For Ti2SnPb3O9 (Pmm2), the biaxial strain in the (010) plane is varied until the density reaches 7.212 g/cm³ within 0.020 g/cm³. All runs use PBE in VASP 6.6.1. Calculations can be performed at 0, +1.2, +2.4 and +3.6 % only.

The search starts at 0 %, where the result is 7.424 g/cm³. The current value is too high. Since stretching a crystal usually lowers its density, the next run uses +1.2 %, which gives 7.314 g/cm³. From the last two runs, a linear estimate places the target at about +2.3 %. At +2.4 %, the nearest setting available, the result is 7.205 g/cm³. This value is close enough to the target, and the search stops here.

Each run mentioned so far is listed below, ordered by the time it was made.

```
strain (%),density (g/cm³)
0,7.424
1.2,7.314
2.4,7.205
```